I used PET-MAD-S 1.6 in UPET to find which of 11 crystals of four elements reaches a shear modulus of 78.4 GPa. The tolerance was 5.0 GPa, and each run covered one candidate. From earlier calculations we have the mean nearest-neighbour distance for each candidate:

```
candidate,mean nearest-neighbour distance (Å)
ZrHfTiN3 (P3m1),2.205
ZrHf2TiSi4 (Pm),2.543
ScAl2In3N6 (P31m),1.987
K4BeAsP (R3m),2.764
MgHfCu2Te4 (I-4),2.641
NaCu2SbS4 (I-42m),2.379
TaNbCN (Imm2),2.241
YSc2InN4 (I-4m2),2.260
Al2In3Sb4As (Cm),2.654
ZnPb2TeSe2 (I4/mmm),2.858
Ru2SnSeS2 (Pc),2.378
```

The choice was guided by earlier results for crystals of four elements. In those, a larger mean nearest-neighbour distance mostly came with a lower shear modulus.

TaNbCN came first. Its shear modulus is 157.1 GPa.

The value is too high. Next came MgHfCu2Te4, with a larger mean nearest-neighbour distance of 2.641 Å. That gives 10.6 GPa.

A straight line through the last two results puts the target at a mean nearest-neighbour distance of about 2.456 Å. NaCu2SbS4 comes nearest among those left, at 2.379 Å. It gives 16.8 GPa.

That is too low. So the next candidate has a smaller mean nearest-neighbour distance: YSc2InN4, at 2.260 Å. It gives 124.5 GPa.

Joining the last two results with a straight line, the target falls at a mean nearest-neighbour distance of about 2.311 Å. Of the remaining crystals, Ru2SnSeS2 is closest, at 2.378 Å. It gives 81.1 GPa.

That matches the target of 78.4 GPa. The search ends with this crystal, after five runs.